There are 11 crystals of space group Cm to choose from, and the goal is a Debye temperature of 383.28 K within 10.00 K. Candidates are calculated in turn with SevenNet-l3i5+D3(BJ) in SevenNet 0.13.0.

Earlier calculations give the volume per atom for every candidate, listed below.

| candidate | volume per atom (Å³) |
|---|---|
| AlInSe3 | 24.1 |
| SnSiO3 | 12.7 |
| GaIn5Sb3As3 | 30.6 |
| Zn3CdHg2Se6 | 25.9 |
| KPH2SeO3 | 14.9 |
| AlInS3 | 20.7 |
| AlInO3 | 11.2 |
| MgZn4CdTe6 | 30.2 |
| SiGe2Sn3N8 | 11.5 |
| Mg5Zn3TeSeS6 | 22.8 |
| MgCd2HgSe4 | 28.3 |

The choice follows a trend seen in earlier results for crystals of space group Cm: those with a larger volume per atom mostly have a lower Debye temperature. First up is KPH2SeO3. Its Debye temperature comes out at 295.88 K. That is too low, so the next pick has a smaller volume per atom: AlInO3, with 11.2 Å³. It gives 486.42 K. Linearly, the last two results point to a volume per atom near 13.2 Å³. The next candidate is SnSiO3, whose volume per atom of 12.7 Å³ is nearest, and it gives 382.25 K. That matches the target within the tolerance, so the search stops with this crystal.